Among 12 crystals of space group C222_1, a crystal is sought whose effective hole mass is 1.928 mₑ ± 0.070 mₑ. Candidates are calculated one by one with PBEsol in GPAW. The band gap of each candidate is known from earlier calculations and is listed below.

<table>
<tr><th>candidate</th><th>band gap (eV)</th></tr>
<tr><td>Na2ZnSnO4</td><td>1.74</td></tr>
<tr><td>Si4GeSn</td><td>0.32</td></tr>
<tr><td>Si2Ge3Sn</td><td>0.36</td></tr>
<tr><td>NaLiGa2Se4</td><td>1.92</td></tr>
<tr><td>Zn5TeSeS3</td><td>1.31</td></tr>
<tr><td>Sc3TaO7</td><td>3.38</td></tr>
<tr><td>Y3TaO7</td><td>3.49</td></tr>
<tr><td>SiCO4</td><td>6.40</td></tr>
<tr><td>AlIn2As3</td><td>0.37</td></tr>
<tr><td>GeSnF4</td><td>3.42</td></tr>
<tr><td>Na2ZnPbO4</td><td>0.87</td></tr>
<tr><td>Zn3Te2Se</td><td>1.17</td></tr>
</table>

Among crystals of space group C222_1, a larger band gap has in earlier results mostly gone with a larger effective hole mass. The choice of candidates follows this rule.

The first candidate is Zn3Te2Se, with an effective hole mass of 0.196 mₑ. Since the value lies below the target, SiCO4 is chosen for its larger band gap of 6.40 eV. It yields 1.930 mₑ. The tolerance is met, and this crystal is the one looked for. The search took two runs.